The biaxial strain in the (001) plane is sought at which Ba2YNbO6 (Fm-3m) has a mean nearest-neighbour distance of 2.236 Å within 0.001 Å. Each run is a PBE calculation in GPAW 26.7.0. Calculations are available only at -0.75, 0, +0.75 and +1.5 %.

First run: 0 %, with 2.230 Å.

The current value is too low. It is known that stretching a crystal usually moves its atoms apart, so the search moves to +1.5 % and obtains 2.236 Å.

The target 2.236 Å is met within the tolerance, which ends the search after two runs.